Matching a desired minimum direct gap within crystals of space group I4/mcm that contain tellurium

Among 12 crystals of space group I4/mcm that contain tellurium, we seek one with a minimum direct gap of 0.87 eV to within 0.05 eV, calculating the minimum direct gap with r2SCAN in VASP 6.6.1 for one candidate at a time.

The candidates are listed below together with their formation energy, as obtained in earlier calculations.

```
candidate	formation energy (eV/atom)
GaTlTe2	-0.457
K4PbTe3	-0.957
CdPbTe2	-0.389
LiGaTe2	-0.621
AlGaTe2	-0.340
InTe	-0.386
KInTe2	-0.892
YTlTe2	-1.046
AlTlTe2	-0.566
RbInTe2	-0.906
ZnPbTe2	-0.379
Tl4PbTe3	-0.408
```

The choice of candidates is guided by the observation, from earlier results for crystals of space group I4/mcm that contain tellurium, that a higher formation energy tends to coincide with a smaller minimum direct gap.

We begin with KInTe2, for which the minimum direct gap is 1.56 eV. As this exceeds the target, a crystal with a higher formation energy is chosen next: AlTlTe2, with -0.566 eV/atom, which gives 0.97 eV. A straight line through the last two results places the target at a formation energy of about -0.511 eV/atom. Of the remaining candidates, GaTlTe2 (-0.457 eV/atom) comes closest and gives 0.88 eV. The result agrees with 0.87 eV within the tolerance, so this crystal is the one sought.